Calculations with PBEsol in VASP 6.6.1 are used to find at which strain along [0001] under uniaxial stress the density of Mn2TeS (R-3m) comes to 6.132 g/cm³, within 0.009 g/cm³. Runs could be performed at -2.4, -1.2, 0, +1.2 and +2.4 % and at no other settings.

A first calculation at 0 % gives 6.223 g/cm³.
Here the value was too high, and stretching a crystal usually lowers its density. The next setting chosen on that basis was +1.2 %, giving 6.178 g/cm³.
The last two runs, joined by a straight line, point to about +2.4 %. The closest available setting, +2.4 %, gives 6.134 g/cm³.
Since this is within the tolerance of the target value, the search was complete after three runs.